**Searching over share of Nb replaced by Ta for a target mean nearest-neighbour distance in Nb3B2 (P4/mbm)**

The task is to find the share of Nb replaced by Ta at which Nb3B2 (P4/mbm) has a mean nearest-neighbour distance of 2.2477 Å. A result within 0.0008 Å counts. We use PBE in VASP. Our choice is limited to 0, 33.3, 66.7, 83.3 and 100 %. Any other setting is outside what we can compute.

We begin with a run at 83.3 %. It returns 2.2434 Å. Too low. We need a second point to see which way the value moves. At 33.3 % it is 2.2379 Å. That moved us away from the target. We turn around and try 100 %. The result is 2.2479 Å. That is within the tolerance, so the search ends. If we interpolate between runs, the exact value of 2.2477 Å falls at about 99.3 %.